Which of 11 crystals of three elements has a refractive index of 1.96, within 0.03? Candidates are calculated one after another with PBEsol, run in VASP 6.6.1.

Known band gap of the candidates, from previous calculations:

```
candidate  structure  band gap (eV)
BPO4          P3_121           7.06
Ca2SiO4       I4/mmm           4.26
Si2SnC3       P6_3mc           0.95
NaLi3I4        Pm-3m           4.04
PbCO3           Pnma           3.24
CaMg3Se4          Cm           2.39
Si2N2O          Imm2           4.75
BiSbO4          C2/c           2.70
RbAg3Cl4       Pm-3m           0.95
SrCa3F8        Pm-3m           6.99
MgZnO2          Cmmm           1.94
```

Previous results for crystals of three elements indicate that a larger band gap mostly comes with a lower refractive index. Candidates were chosen with this in mind. For Si2N2O, taken first, the refractive index is 1.84. The result is too low, so a crystal with a smaller band gap is taken next: NaLi3I4, with 4.04 eV. It gives 2.01. A linear estimate from the last two results places the target near a band gap of 4.25 eV. The closest remaining candidate, Ca2SiO4 at 4.26 eV, gives 1.95. The crystal sought has been found.